### Adjusting the biaxial strain in the (100) plane to set the minimum direct gap of ZrSiO4 (I4_1/amd)

Let us ask at what biaxial strain in the (100) plane the minimum direct gap of ZrSiO4 (I4_1/amd) equals 4.615 eV, allowing a tolerance of 0.010 eV. The answer comes from calculations with PBE, made in VASP. We are restricted to the settings -1.5, 0, +1.5 and +3 %, since these are the only ones for which calculations can be run.

A first calculation at +1.5 % yields 4.710 eV. This is too high, and a single run does not tell us in which direction to move, so a second run is made at 0 %. It gives 4.806 eV.

A linear estimate from the last two runs places the target near +3.0 %. We take the nearest available setting, +3 %, and obtain 4.614 eV. This lies within the tolerance of the target, so the search ends after three runs.